# Solution: choosing the biaxial strain in the (0001) plane that gives Ge2Sn3C (P3m1) its wanted volume per atom

The task is to find the biaxial strain in the (0001) plane at which Ge2Sn3C (P3m1) has a volume per atom of 22.46 Å³, within 0.07 Å³. The runs use rev-vdW-DF2 in Quantum ESPRESSO 7.5. At settings other than -3.6, -2.4, -1.2 and 0 %, no runs are possible.

Run one is made at 0 % and gives 23.41 Å³.
So far the result is too high, and stretching a crystal usually gives it more volume. This points to -1.2 % as the next setting. It gives 22.91 Å³.
By a linear estimate from the last two runs, the target lies near -2.3 %. The closest setting available, -2.4 %, gives 22.44 Å³.
Here the result meets the target of 22.46 Å³ within the tolerance, and the search is finished.